## Computational screening of crystals of space group Cmmm by effective electron mass

Using SIESTA 5.4.2 with LDA, effective electron mass is calculated candidate by candidate to find which of 13 crystals of space group Cmmm reaches 0.11 mₑ within 0.01 mₑ. Geometry relaxation had been carried out with PBEsol before these calculations. From earlier calculations, the band gap of every candidate is already known and is given in the following table.

| candidate | band gap (eV) |
|---|---|
| Ba2CaHf3O9 | 3.43 |
| HfGeO4 | 1.38 |
| MgTa2O6 | 2.44 |
| Cs2Ca2BrCl5 | 4.86 |
| Cs2Ba2BrCl5 | 4.31 |
| Ba2CaSn3O9 | 0.76 |
| Cs3TaNb2O9 | 1.35 |
| Li3TaNb2O9 | 1.65 |
| Cs2Sn2BrCl5 | 0.46 |
| BaSrHf2O6 | 3.46 |
| Ba2CaZr3O9 | 3.06 |
| Cs2Ge2BrCl5 | 0.48 |
| SiGeSn2O8 | 1.16 |

Within crystals of space group Cmmm, previous results link a larger band gap mostly to a larger effective electron mass. The next candidate is chosen with this in mind.

Starting with MgTa2O6 yields 0.92 mₑ. A smaller band gap is needed, and Cs2Sn2BrCl5 (0.46 eV) is calculated next, returning 0.11 mₑ. Since this agrees with the target of 0.11 mₑ, the search ends with this crystal.